# A crystal with the wanted band gap among crystals that contain cadmium

Among 13 crystals that contain cadmium, I'm looking for one whose band gap comes to 0.8 eV, within 0.1 eV. Method: PBE+D3(BJ) in GPAW 26.7.0, one candidate per run.

Earlier calculations give the formation energy of every candidate, listed below.

```
candidate   structure  formation energy (eV/atom)
CdHgSbF         P-6m2                       −0.55
CdSiAs2         I-42d                       −0.07
CdPbO2         P2_1/m                       −0.93
Cd2AsPTe6        P31m                       −0.01
MgCdSeS          P3m1                       −1.00
MgCdPI           P3m1                       −0.49
ZnCdTeSe         Pmm2                       −0.46
CdSbTe3          C2/m                        0.01
CdHgCl4          C2/m                       −0.97
CdAg2GeO4       P-3m1                       −0.63
CdPtBr6          R-3m                       −0.64
CaZn2CdBr8        P-1                       −1.34
ZnCd2Cl6         C2/m                       −1.20
```

Guide for the choice: in earlier results for crystals that contain cadmium, those with a higher formation energy mostly have a smaller band gap.

First candidate: CdHgCl4. Its band gap comes out at 2.4 eV. The result is above the target, so the next candidate should have a higher formation energy. ZnCdTeSe has −0.46 eV/atom and comes out at 0.6 eV. Too low. Going to a lower formation energy, I picked CdHgSbF (−0.55 eV/atom), which gives 0.0 eV. With CdHgSbF, the result moved off target despite its formation energy. The search goes on. Since the value falls short of the target, the next candidate has a lower formation energy. This is CdPbO2 (−0.93 eV/atom), which yields 0.9 eV. So this crystal is the one, and no further candidates need checking.